My aim is a crystal among 9 crystals of space group Cm that contain silver with a formation energy of −0.1226 eV/atom, give or take 0.0300 eV/atom. I run PET-OMAD-S calculations in UPET for one candidate after another. For each candidate, the mean nearest-neighbour distance from earlier calculations is listed below.

| candidate | mean nearest-neighbour distance (Å) |
|---|---|
| TaAgW3 | 2.695 |
| K3NaAg8S6 | 2.624 |
| Al8Cu4AgIr3 | 2.486 |
| KLiAg6Se4 | 2.678 |
| Cu3Ag2Pt | 2.599 |
| LiLu4CuAg2S8 | 2.424 |
| NaLaZn2Ag2 | 2.779 |
| In2Ag2Sn | 2.920 |
| In2Ag2Si | 2.770 |

For crystals of space group Cm that contain silver, the formation energy is mostly higher where the mean nearest-neighbour distance is larger, according to earlier results. This guided my choice.

I started with In2Ag2Sn. Its formation energy comes out as 0.0338 eV/atom. The value is above the target. I therefore chose NaLaZn2Ag2, with its smaller mean nearest-neighbour distance of 2.779 Å, and got −0.1373 eV/atom. This crystal is the one that matches the target of −0.1226 eV/atom, so the search is complete.